Choosing the pressure at which Zn2Sn3O8 (C2/m) attains a required volume per atom

For Zn2Sn3O8 (C2/m), which pressure gives a volume per atom of 12.010 Å³, within 0.020 Å³? We answer this with calculations in VASP, using PBEsol. Calculations can be run only at the following settings: 0, 1.5, 3 and 4.5 GPa.

At 0 GPa, the starting point, the result is 12.431 Å³. As things stand the result is too high. We know that pressure lowers the volume per atom, and this points towards 3 GPa. That setting gives 12.142 Å³. A linear estimate from the last two runs puts the target at roughly 4.4 GPa. We therefore run at 4.5 GPa, the closest available setting, and obtain 12.006 Å³. The result falls within the tolerance, so no further runs are needed. In all, three runs were made.